For AlIr (CsCl type), the pressure is varied until the density equals 13.696 g/cm³ within 0.020 g/cm³. Each run uses r2SCAN in GPAW 26.7.0. Runs are possible only at the following settings: 0, 2, 4 and 8 GPa.

Run 1 is made at 0 GPa. Result: 13.498 g/cm³.

4 GPa is chosen next because the value so far is too low and pressure raises the density. It gives 13.709 g/cm³.

With this result inside the tolerance of the target, the search is complete.

By interpolation, the value would equal 13.696 g/cm³ exactly at about 3.75 GPa.